The goal is a lattice parameter c of 5.7940 Å for InN (wurtzite), with a tolerance of 0.0010 Å. We vary the share of N replaced by C and calculate each case with PET-OMat-S in UPET. Only a fixed set of settings can be run: 0, 5.56, 12.5 and 25 %.

Our first run is at 12.5 %. It yields 5.8334 Å. The result is too high, but one point alone does not show the direction. A second run at 0 % gives 5.7935 Å.

We are now within the tolerance, and the search is complete. An interpolation between the runs puts the exact value of 5.7940 Å at about 0.16 %.